### Selecting from crystals that contain copper by density

Which of 10 crystals that contain copper has a density of 4.2 g/cm³, to within 0.2 g/cm³? We calculate the density with LDA in the unnamed plane-wave code, one candidate at a time.

For each candidate the mean atomic mass is known in advance, as shown in the following table.

\begin{tabular}{lr}
\hline
candidate & mean atomic mass (u) \\
\hline
Ti2Cu3Mo (P3m1) & 63.7 \\
Ba2Cu3Cl2O4 (I4/mmm) & 54.6 \\
Ti2CuIr (P2\_1/m) & 87.9 \\
GaCuO2 (P6\_3/mmc) & 41.3 \\
Ca2Cu3Cl2O4 (I4/mmm) & 36.9 \\
Ni2CuAu5 (P2/m) & 145.7 \\
Sr2Cu3Cl2O4 (I4/mmm) & 45.5 \\
MnCu6O8 (Fm-3m) & 37.6 \\
Zn7CuC2 (P4/mmm) & 54.5 \\
CuSiO3 (Pmn2\_1) & 27.9 \\
\hline
\end{tabular}

We choose with a rule drawn from earlier results for crystals that contain copper: a higher mean atomic mass mostly means a higher density.

For the first candidate, Ni2CuAu5, the calculation gives 16.8 g/cm³.

That is too high, so next we take a crystal with a lower mean atomic mass: Ca2Cu3Cl2O4, whose mean atomic mass is 36.9 u. It gives 4.2 g/cm³.

Since the result lies within the tolerance, this is the crystal sought and no further candidates need checking.